The question is which of 9 films with (100) faces that contain nickel has a work function of 4.403 eV, within 0.020 eV. The work function is calculated with PBE in Quantum ESPRESSO, one candidate at a time. The table below lists the mean nearest-neighbour distance of each candidate. These values come from earlier calculations.

| candidate | crystal structure | film | mean nearest-neighbour distance (Å) |
|---|---|---|---|
| Ta4NiRu(100) | I422 | 6.3 Å | 2.56 |
| Fe2CoNi(100) | I-4m2 | 7.0 Å | 2.44 |
| BaNiCuAs2(100) | I-4m2 | 4.2 Å | 2.49 |
| NiPtSi2(100) | Pmn2_1 | 7.0 Å | 2.32 |
| GaNi2Bi(100) | Pmn2_1 | 4.0 Å | 2.47 |
| NiGe(100) | Pnma | 8.1 Å | 2.38 |
| Li2NiAuO4(100) | I-4m2 | 6.5 Å | 1.99 |
| TiNiSi(100) | Pnma | 9.2 Å | 2.38 |
| NiPdGe(100) | P4/nmm | 7.3 Å | 2.41 |

The choice of candidate relies on earlier results for films with (100) faces that contain nickel. In those results, the work function is mostly smaller where the mean nearest-neighbour distance is larger.

First, Li2NiAuO4(100) is calculated. It gives 4.824 eV. The result is above the target. The next candidate should have a larger mean nearest-neighbour distance. That is NiGe(100), at 2.38 Å, which gives 4.601 eV. This is too high. So a crystal with a larger mean nearest-neighbour distance is next: GaNi2Bi(100), with 2.47 Å. It gives 4.344 eV. A linear estimate from the last two results points to a mean nearest-neighbour distance near 2.45 Å. The closest remaining candidate is Fe2CoNi(100) (2.44 Å). Its result is 4.402 eV. This matches the target of 4.403 eV within the tolerance. The search ends with this crystal.